On the dependence of the volume per atom of PdPt3Si4 (Pm) on strain along [100] under uniaxial stress

The question taken up next concerns PdPt3Si4 (Pm): which strain along [100] under uniaxial stress gives it a volume per atom of 15.35 Å³, to within 0.01 Å³? It is settled by calculations with PBE in VASP 6.6.1. Calculations are available at -2, -1, 0, +1 and +2 % and at no other settings.

A first calculation is made at 0 % and returns 15.29 Å³. The value so far is too low. Since stretching a crystal usually gives it more volume, the next setting is +2 %, which gives 15.41 Å³. According to a straight line through the two most recent results, the target lies at about +1.0 %. Since the nearest setting available is +1 %, the next run is made there and gives 15.35 Å³. Here the result agrees with the target of 15.35 Å³ to within the tolerance, and the search closes after three runs.